To find the biaxial strain in the (001) plane that gives Nb3Sb (Pm-3n) a mean nearest-neighbour distance of 2.6339 Å (within 0.0030 Å), I ran VASP 6.6.1 with AM05 at several settings. We can only run it at -3.6, -2.4, -1.2 and 0 %.

First I tried 0 %. The result was 2.7007 Å. So far the value is too high. Since stretching a crystal usually moves its atoms apart, the next setting should be -1.2 %. It gives 2.6777 Å. A straight line through the last two runs reaches the target at about -3.5 %. The nearest available setting is -3.6 %. It gave 2.6332 Å. This lies within the tolerance of the target. The search took three runs.

For reference, this is the full list of runs in the order they were done.

```
strain (%)  mean nearest-neighbour distance (Å)
0                                        2.7007
-1.2                                     2.6777
-3.6                                     2.6332
```